# Among crystals of two elements: which crystal has the Debye temperature we need

Which of 15 crystals of two elements has a Debye temperature of 771.5 K, within 20.0 K? We calculate the Debye temperature with PBEsol in Quantum ESPRESSO 7.5, one candidate at a time. We already know the mean nearest-neighbour distance of each candidate from earlier calculations:

```
candidate            mean nearest-neighbour distance (Å)
CO2 (P3_221)                                       1.394
NbP (NiAs type)                                    2.514
BeSe (wurtzite)                                    2.217
LiIr (WC type)                                     2.638
CdSe (wurtzite)                                    2.636
YSb (rock salt)                                    3.057
ReSi (P2_13)                                       2.394
TaRe2 (CdI2 type)                                  2.701
MgHg (CsCl type)                                   2.976
CaF2 (Pnnm)                                        2.241
CaPd2 (cubic Laves)                                2.845
GeO2 (Pa-3)                                        1.926
Al2Co (CdI2 type)                                  2.428
ZnS (rock salt)                                    2.507
AlF3 (R-3c)                                        1.810
```

To choose, we use what earlier results show for crystals of two elements. Those with a larger mean nearest-neighbour distance mostly have a lower Debye temperature.

We begin with CaPd2 and get 303.8 K.

The result is too low. We move to a smaller mean nearest-neighbour distance and take GeO2 (1.926 Å). It gives 771.9 K.

So the search ends here, after two runs. This is the crystal we wanted.